## Selecting one of the crystals that contain copper by its Drude plasma energy

The search looks among 16 crystals that contain copper for one with a Drude plasma energy of 4.0 eV, within 0.1 eV. Each candidate is calculated in turn with PBEsol in the unnamed code.

The table lists the candidates with their Fermi velocity. The values come from earlier calculations.

```
candidate	structure	mean Fermi velocity (×10⁵ m/s)
Ti2CuW	P4/mmm	3.32
AlCu	P4/nmm	9.01
CuPd2	I4/mmm	3.11
CoCu2Mo	P4mm	3.17
La2CuAu	P4/mmm	4.08
In2CuAg	Pmm2	9.66
Nb2CuRu	P4/mmm	3.32
AlCuPt2	P3m1	6.17
Cu2RuMo	P4/mmm	3.55
Cu2PtRh	I-4m2	1.95
In2CuAg	P-3m1	10.42
AlCu3	Pmmm	10.12
AlCu2Ag	P4mm	10.96
CuRh	Pmmn	2.41
AlCuAgIr	P3m1	6.67
CuIr3	P-6m2	4.01
```

Among crystals that contain copper, a higher Fermi velocity mostly goes with a higher Drude plasma energy, according to earlier results. The search made use of this.

First, AlCuPt2 is tried. It gives a Drude plasma energy of 5.6 eV.

This is too high. A crystal with a lower Fermi velocity is next. This is CuRh, with a Fermi velocity of 2.41 ×10⁵ m/s. It gives 5.1 eV.

The value is too high. The search moves to a lower Fermi velocity. Cu2PtRh, with 1.95 ×10⁵ m/s, gives 4.0 eV.

The crystal meets the condition. The search took three runs.